To identify a crystal with a formation energy of -0.52 eV/atom (tolerance 0.10 eV/atom) among 11 crystals that contain lead, PBEsol calculations were run in SIESTA for one candidate at a time. For each candidate, the mean nearest-neighbour distance was already available from earlier calculations and is listed here.

| candidate | structure | mean nearest-neighbour distance (Å) |
|---|---|---|
| MgPb | C2/m | 3.1642 |
| Zr2Pb3O7 | I4/mmm | 2.1977 |
| SrTi2PbO6 | Amm2 | 2.0418 |
| SnPb2Se3 | P-3m1 | 3.0411 |
| BaTiSnPbO6 | P4_2/mmc | 2.1513 |
| HgSn2Pb3Te6 | C2/m | 3.1160 |
| Si5Pb | C2/m | 2.4012 |
| AgAu3Pb4 | R3m | 2.9153 |
| Sr2HfPbO6 | Amm2 | 2.1772 |
| TiSnPb2O6 | Pmm2 | 2.0607 |
| Si4Ge4PbC | R3m | 2.3098 |

The choice was guided by earlier results for crystals that contain lead, in which a larger mean nearest-neighbour distance mostly went with a higher formation energy.

The search began with HgSn2Pb3Te6, which gave -0.33 eV/atom. The next candidate, SnPb2Se3, was chosen for its smaller mean nearest-neighbour distance of 3.0411 Å, because the previous value was too high. It gave -0.57 eV/atom. This matched the target of -0.52 eV/atom within the tolerance, so this crystal was the one being looked for.